## Tuning the density of HfRhGe (P-62m) by biaxial strain in the (0001) plane

Using VASP with r2SCAN, runs at several values of the biaxial strain in the (0001) plane are made until the density of HfRhGe (P-62m) is within 0.02 g/cm³ of 12.05 g/cm³. Runs are available only at the following settings: -2, -1, 0, +1 and +2 %.

The first run, at −2 %, gives 12.28 g/cm³.

So far the result is too high. It is known that stretching a crystal usually lowers its density, which points the search toward 0 %. That run gives 12.06 g/cm³. That is within the tolerance of the target, so the search ends after two runs in total.